We calculate the degree of spin polarisation near the Fermi level of 10 crystals that contain ruthenium one after another, with r2SCAN in the unnamed plane-wave code, until one lands within 3.00 % of 19.64 %. Earlier calculations give the mean nearest-neighbour distance of each candidate:

| candidate | mean nearest-neighbour distance (Å) |
|---|---|
| Ba2HfRuO6 (P4/mmm) | 2.20 |
| VRuGe2 (Heusler) | 2.64 |
| FeRu2Sn (Heusler) | 2.68 |
| Sr2CaRuO6 (I4/m) | 2.08 |
| Fe7Ru (Fm-3m) | 2.61 |
| NiRuGe (P4/nmm) | 2.41 |
| Ba2TaRuO6 (P4/mmm) | 2.15 |
| TiRuO4 (Cmmm) | 1.96 |
| SrRuO3 (I4/mcm) | 2.10 |
| MnCoRuSi (F-43m) | 2.49 |

For crystals that contain ruthenium, earlier results link a larger mean nearest-neighbour distance to a lower degree of spin polarisation near the Fermi level in most cases. The search uses this to pick candidates. The search begins with Fe7Ru, whose degree of spin polarisation near the Fermi level is 53.62 %. The result exceeds the target. We move to a larger mean nearest-neighbour distance and pick FeRu2Sn (2.68 Å), which gives 19.44 %. With 19.44 %, FeRu2Sn lies close enough to 19.64 %. The search ends after two runs.